Calculations with PBEsol in GPAW determine at which biaxial strain in the (001) plane the Fermi velocity of CoCu3 (Cmmm) reaches 3.442 ×10⁵ m/s within 0.001 ×10⁵ m/s. The accessible settings are limited to -1.5, 0, +1.5 and +3 %.

A first run at +1.5 % gives 3.440 ×10⁵ m/s. The value is too low. Since a single run gives no direction, a second run follows at -1.5 %, giving 3.296 ×10⁵ m/s. Reversing direction, the run at +3 % gives 3.442 ×10⁵ m/s, as the last step had moved away from the target. The result matches the target of 3.442 ×10⁵ m/s within tolerance, and no further runs are needed.